## Screening crystals that contain phosphorus for a chosen bulk modulus

This section records a search among 9 crystals that contain phosphorus for one with a bulk modulus of 215.44 GPa, within 6.00 GPa. Each candidate was calculated in turn with PET-OMAD-S in UPET 0.3.1. Earlier calculations give the volume per atom of all candidates, as listed below.

| candidate | volume per atom (Å³) |
|---|---|
| Al2Ga6Sb2AsP5 (Pm) | 22.39 |
| WP (I4_1md) | 14.28 |
| AlGa10SbP12 (P1) | 20.74 |
| AlGa2SbP2 (P3m1) | 22.75 |
| AlIn3As3P (Pm) | 26.05 |
| Al2In4Sb2AsP3 (Cm) | 26.64 |
| Al2In3AsP2N2 (Pm) | 19.36 |
| Rb3Lu2P3 (R-3m) | 38.79 |
| Ga7As3P4 (Cm) | 21.17 |

I relied on a trend seen in earlier results for crystals that contain phosphorus: where the volume per atom is larger, the bulk modulus mostly falls. A first run for AlIn3As3P gives 59.59 GPa. That is too low, so I turned next to a crystal with a smaller volume per atom: WP, whose volume per atom is 14.28 Å³. It gives 247.06 GPa. A straight line through the last two results puts the target at a volume per atom of about 16.27 Å³. Of the remaining candidates, Al2In3AsP2N2 comes closest (19.36 Å³), and it gives 88.38 GPa. I made three runs in total and did not find the crystal I was looking for. By the rule behind the search and the values obtained, its volume per atom should lie between 14.28 Å³ and 19.36 Å³. None of the candidates left untried falls in that window. The nearest value came from WP, with 247.06 GPa.